At which strain along [001] under uniaxial stress does the volume per atom of BaSrCl2F2 (Imma) reach 21.837 Å³, within 0.010 Å³? Calculations with PET-MAD-S 1.6 in UPET 0.3.1 answer this. The available settings are -0.75, 0, +0.75 and +1.5 %. Runs at other settings are not possible.

Run 1 at +1.5 %: 21.860 Å³.

With the value too high, the search moves toward 0 % because stretching a crystal usually gives it more volume. That run gives 21.753 Å³.

The target is bracketed by 0 % and +1.5 %. A run at +0.75 %, in between, gives 21.804 Å³.

No setting meets the tolerance. +0.75 % and +1.5 % are neighbours whose results bracket 21.837 Å³, and the closer of the two is +1.5 % at 21.860 Å³. Linear interpolation places the target near +1.19 %.